Using rev-vdW-DF2 in VASP, we look for the share of Te replaced by Se at which Sb2Te5 (C2/m) reaches a maximum zone-centre vibration frequency of 167.0 cm⁻¹, allowing 2.0 cm⁻¹ either way. Only a fixed set of settings is available for runs, namely 0, 40, 60 and 80 %.

The first result, at 40 %, is 193.7 cm⁻¹. The value is too high, but one run does not show the direction. We try 0 % next and get 168.3 cm⁻¹. The target of 167.0 cm⁻¹ is met within the tolerance, and the search ends here.